Among 12 crystals that contain indium, one with a Young's modulus of 74 GPa, within 2 GPa, is sought. Candidates are calculated one at a time with MACE-MPA-0 in MACE 0.3.16. For each candidate, the mean nearest-neighbour distance from earlier calculations is as follows.

```
candidate          mean nearest-neighbour distance (Å)
Ga3In3As4N2 (Pm)                                2.2732
Ga3InSb3As (Amm2)                               2.6509
InCdSbS (R3m)                                   2.6531
AlGa3In2AsP5 (Cm)                               2.4323
AlGaInSb3 (Cm)                                  2.7125
BaSrIn2As2 (Pm)                                 2.9474
In3SbAsP (Cm)                                   2.6417
Y2GaInN4 (Pm)                                   2.1227
Li7InO4 (Pmmm)                                  1.9300
Al2In2As3P (Amm2)                               2.4921
InMo4S8 (F-43m)                                 2.3906
GaIn3Cd2O8 (R-3m)                               2.1251
```

In earlier results for crystals that contain indium, the Young's modulus is mostly lower where the mean nearest-neighbour distance is larger. Candidates are chosen accordingly.

Ga3InSb3As comes first and gives 57 GPa. Too low, hence a smaller mean nearest-neighbour distance. Al2In2As3P, at 2.4921 Å, gives 72 GPa. With 72 GPa, Al2In2As3P meets the target. The search took two runs.